Our aim is to find the strain along [001] under uniaxial stress at which BaTiO3 (P4mm) has a mean nearest-neighbour distance of 2.0999 Å, within 0.0010 Å. To this end we carry out a series of PBE calculations in VASP. Here the choice is limited: a run can be performed at -4.5, -3, -1.5 and 0 %, and at no other setting.

Starting at -1.5 %, we obtain 2.0979 Å.

That lies below the target. With only one run we do not yet know which way to move, so we add a run at 0 %, which yields 2.0934 Å.

The last step went the wrong way, so we turn to the other side, to -4.5 %. It gives 2.1102 Å.

Since the target falls between the values found at -4.5 % and -1.5 %, the next run is at -3 %, in between, and it yields 2.1033 Å.

The search ends without a setting that hits the target. The results for the neighbouring settings -3 % and -1.5 % bracket 2.0999 Å, but neither lies within the tolerance. Interpolating linearly between them, the target would be reached at about -2.1 %, while the closest actual result is that of -1.5 %, 2.0979 Å.

The table below collects all of the runs just described, listed in the order in which they were carried out.

```
strain (%)  mean nearest-neighbour distance (Å)
-1.5                                     2.0979
0                                        2.0934
-4.5                                     2.1102
-3                                       2.1033
```